We searched 10 crystals of three elements for a transverse speed of sound of 1.51 km/s (within 0.09 km/s). The transverse speed of sound of each candidate was computed in turn with PET-OMat-S in UPET 0.3.1.

We start from the mean atomic mass, known in advance for all candidates:

```
candidate     structure  mean atomic mass (u)
CoCuSn2           P-3m1                    90
LiCo3C            Pm-3m                    39
Al2AsP               Pm                    40
Co3PdSi4             R3                    49
Zn2TeSe             R3m                    84
CuPd3Sn4          P-3m1                   107
HfSnS4               Pc                    71
HfNiSn     half-Heusler                   119
Cu2AuSn          P4/mmm                   111
Fe9Pt2Ge           Cmmm                    80
```

We are guided by earlier results for crystals of three elements, in which a higher mean atomic mass mostly came with a lower transverse speed of sound.

The search starts with LiCo3C, which gives 3.63 km/s. The value lies above the target, so we move to CuPd3Sn4, whose higher mean atomic mass of 107 u should help. It gives 1.50 km/s. That result lies within the tolerance, which makes this crystal the one sought. The search took two runs in total.